To find the strain along [0001] under uniaxial stress at which the uniaxial stress of Zr2AlC (P6_3/mmc) comes to 1.514 GPa (within 0.200 GPa), I ran PBEsol calculations in VASP 6.6.1. Runs were only possible at -1, -0.5, +0.5 and +1 %, so the answer is limited to those points.

First try: +1 %, which gives 2.052 GPa.
So far the result is too high, and more stretching needs more tensile stress. That points to -0.5 %, and running it gave -1.026 GPa.
The target lies between the results at -0.5 % and +1 %, so the next run is at +0.5 %, in between. It gives 1.044 GPa.
No setting hits the target. The target of 1.514 GPa lies between the results for +0.5 % and +1 %, two neighbouring settings, but neither is within tolerance. The closest is +0.5 % at 1.044 GPa, and a straight line between the two results reaches the target at about +0.73 %.